The net spin moment per atom of films that contain chromium: a search for a given value

This search aimed to find, among 10 films that contain chromium, one whose net spin moment per atom came within 0.07 μB of 0.55 μB. Each candidate was calculated in turn with PBEsol using the unnamed code. The mean nearest-neighbour distance of each candidate was already known from earlier calculations and is listed below.

| candidate | crystal structure | film | mean nearest-neighbour distance (Å) |
|---|---|---|---|
| CrAg2O2(10-10) | P-3m1 | 10.1 Å | 2.0358 |
| VCrAs2(110) | Pmc2_1 | 14.4 Å | 2.3779 |
| CsCrS2(11-20) | R-3m | 5.5 Å | 2.5454 |
| MnCrNiPd(110) | – | 8 Å, Cr at the surface | 2.4759 |
| ZrTi3CrN5(110) | I4mm | 8.6 Å | 2.0177 |
| Ti3Cr2N5(100) | C2/m | 17.0 Å | 1.9726 |
| CsCrCl3(010) | C2/m | 10.7 Å | 2.5783 |
| CrCo2Pd3O6(010) | C2/m | 8.5 Å | 1.8967 |
| CrTe(11-20) | NiAs type | 8.1 Å | 2.6932 |
| TiCrCN(11-20) | R3m | 4.4 Å | 1.9436 |

Among films that contain chromium, earlier results had shown that a larger mean nearest-neighbour distance was mostly accompanied by a larger net spin moment per atom. I used this to choose the next candidate. The search began with CrTe(11-20), which gave 1.81 μB. This was too high, so a crystal with a smaller mean nearest-neighbour distance was tried next: CrAg2O2(10-10), with a mean nearest-neighbour distance of 2.0358 Å. It gave 0.52 μB. This was the crystal that had been sought, and the search ended there.